Selection from crystals of space group P31m by transverse speed of sound

Using PET-OMAD-S in UPET 0.3.1, we calculate the transverse speed of sound of 9 crystals of space group P31m in sequence until one reaches 1.8 km/s within 0.1 km/s.

For each candidate, the mean nearest-neighbour distance is known from earlier calculations and is listed below.

```
candidate,mean nearest-neighbour distance (Å)
PdSiGe,2.46
Cd6Se5S,2.59
Al6As5N,2.22
YSc3Al3In2N9,2.15
Ca6Bi3Br2Cl,2.94
Sc5AlN6,2.05
Y2Ga3InN6,2.01
Cd6SeS5,2.53
Mg6Te2SeS3,2.52
```

For crystals of space group P31m, a lower transverse speed of sound has mostly been found together with a larger mean nearest-neighbour distance, and the selection relies on this. We start with PdSiGe, which gives 2.3 km/s. The result exceeds the target. We turn to Cd6Se5S, whose mean nearest-neighbour distance is larger at 2.59 Å, and obtain 1.6 km/s. A linear estimate from the last two results places the target near a mean nearest-neighbour distance of 2.55 Å. The closest remaining candidate, Cd6SeS5 at 2.53 Å, yields 1.8 km/s. No further candidates need to be examined, since this crystal meets the tolerance.